Aim: find the thickness of a film with (100) faces at which PbClF (P4/nmm) has an electron affinity of 2.617 eV (tolerance 0.020 eV). Method: HSE06@PBE, run in GPAW 26.7.0. Geometries: taken from a prior relaxation with PBEsol. Possible settings for the runs: 4.1, 6.1, 8.1 and 10.2 Å only.

Began at 8.1 Å and got 2.581 eV.
Too low so far, and one run does not show which way to move. Second run at 10.2 Å: 2.570 eV.
The value moved the wrong way. Switched to the opposite side, 6.1 Å, which gives 2.629 eV.
Inside the tolerance, so search finished. Total: three runs.